We seek the biaxial strain in the (001) plane at which MgZn2HgSe4 (Pmm2) has a mean nearest-neighbour distance of 2.526 Å, to within 0.001 Å. The mean nearest-neighbour distance is calculated with PBE using VASP. Consider only -1, -0.5, 0, +0.5 and +1 %, since runs at any other setting are not possible here.

Start with +0.5 %. The result is 2.538 Å. With the value too high, the next setting is chosen on the side indicated by the fact that stretching a crystal usually moves its atoms apart. This is −0.5 %, and the result is 2.530 Å. Drawing a straight line through the last two results puts the target near −1.00 %. The closest setting available is −1 %. It gives 2.526 Å. With 2.526 Å at −1 %, the search is complete after three runs.